### The Debye temperature of crystals of space group Pm and the choice of a crystal

Calculations with PET-OMat-S in UPET are used to find which of 12 crystals of space group Pm has a Debye temperature of 224.71 K, within 20.00 K. They are made for one candidate at a time.

The table below lists the mean nearest-neighbour distance of each candidate, as known from earlier calculations.

| candidate | mean nearest-neighbour distance (Å) |
|---|---|
| FeCo3B4 | 1.96 |
| Ta5Nb2WC6 | 2.19 |
| Ni2PdPtSi2Ge2 | 2.37 |
| Pt3RuSi3Ge | 2.44 |
| Al3Ga3In2N8 | 1.95 |
| Fe9CoPdPt | 2.49 |
| Ti2PdIrSi4 | 2.45 |
| HfCo2NiSi4 | 2.35 |
| Cd3PbSe2S2 | 2.63 |
| Al4Ga2Sb3AsP2 | 2.50 |
| Sc3AlGa4As8 | 2.52 |
| CsK3Ag2Bi2 | 3.28 |

Among crystals of space group Pm, a larger mean nearest-neighbour distance has mostly gone together with a lower Debye temperature in earlier results, and the search makes use of this.

We begin with HfCo2NiSi4 and obtain 385.62 K.

Too high. Following the rule of thumb, we choose Cd3PbSe2S2, whose mean nearest-neighbour distance of 2.63 Å is larger, and find 124.15 K.

Joining the last two results by a straight line, we expect the target at a mean nearest-neighbour distance of about 2.52 Å. Among those left, Sc3AlGa4As8 (2.52 Å) is nearest and gives 221.45 K.

Its result lies within the tolerance of the target, so this is the crystal sought, found after three runs.